Finding the biaxial strain in the (111) plane at which MnCo2Si (Heusler) reaches a target in-plane stress

The aim is to find the biaxial strain in the (111) plane at which MnCo2Si (Heusler) has an in-plane stress of −7.528 GPa, to within 1.000 GPa. I use PBEsol in the unnamed plane-wave code. Runs are available at -2, -1, +1 and +2 % and at no other settings.

Starting at −2 %, I get −11.073 GPa. My current result is too low, and more stretching needs more tensile stress. I therefore chose −1 % and obtained −5.335 GPa. The search ends without a match. Results for −2 % and −1 %, adjacent settings, fall on either side of −7.528 GPa, and both are outside the tolerance. −1 % comes closest at −5.335 GPa. Interpolating linearly between them, I estimate the target setting at about −1.4 %.